Searching crystals of space group I4_1md for a wanted formation energy

Among 13 crystals of space group I4_1md, the task is to find one with a formation energy of −1.2660 eV/atom, within 0.1000 eV/atom. Candidates were run with PBE in SIESTA, one by one. The volume per atom of each candidate is known from earlier calculations and listed below.

| candidate | volume per atom (Å³) |
|---|---|
| TiNbCN | 10.6 |
| TiTaO4 | 11.5 |
| YAlGe | 21.2 |
| NaBiSO | 19.9 |
| TaAs | 17.8 |
| TaAlO4 | 10.6 |
| PdF4 | 13.3 |
| MoAs | 16.7 |
| WP | 14.8 |
| WAs | 16.8 |
| LaInSb | 32.0 |
| NbP | 16.1 |
| NbAs | 18.0 |

Among crystals of space group I4_1md, a larger volume per atom has mostly gone with a higher formation energy in earlier results, and the search uses this. Starting with WP, the calculated formation energy is −0.3678 eV/atom. Too high, so we looked for a smaller volume per atom. The choice is TiNbCN, whose volume per atom is 10.6 Å³, and the result is −1.2365 eV/atom. So this is the crystal we were after, and no further candidates need checking.